Using VASP 6.6.1 with rev-vdW-DF2, 12 sheets that contain selenium are screened one at a time for an effective hole mass of 0.516 mₑ, within 0.100 mₑ.

Known values of the band gap, from earlier calculations, are as follows.

| candidate | form | band gap (eV) |
|---|---|---|
| W4Se7S | single layer | 1.6 |
| Zr2Se3S | 3 layers | 0.4 |
| CdPSe3 | 2 layers | 1.2 |
| Sn4Te2SeS | single layer | 0.6 |
| Ge2Sn2TeSe3 | 2 layers | 0.4 |
| Mo2SeS3 | single layer | 1.7 |
| AgBiP2Se6 | single layer | 1.4 |
| InSe | single layer | 1.5 |
| In4Te2SeS | single layer | 0.9 |
| AlSe | 3 layers | 1.4 |
| AlIn2Se3 | single layer | 1.9 |
| PtSnSe4 | 3 layers | 0.4 |

As earlier results for sheets that contain selenium show, a larger band gap usually means a larger effective hole mass. Candidates are chosen with this in mind.

1. A first calculation for Sn4Te2SeS returns 0.330 mₑ.
2. The value is below target. A larger band gap should help, so In4Te2SeS (band gap 0.9 eV) was run next and gives 0.213 mₑ.
3. In4Te2SeS goes against the rule of thumb, showing that band gap does not fully determine the result. Further candidates follow. With the result too low, the search moves to AgBiP2Se6, whose band gap is 1.4 eV, a larger value. It yields 0.938 mₑ.
4. Drawing a straight line through the last two points places the target near a band gap of 1.1 eV. CdPSe3 (1.2 eV) is nearest among those left and gives 0.572 mₑ.

Since this crystal fits, the search stops after four runs.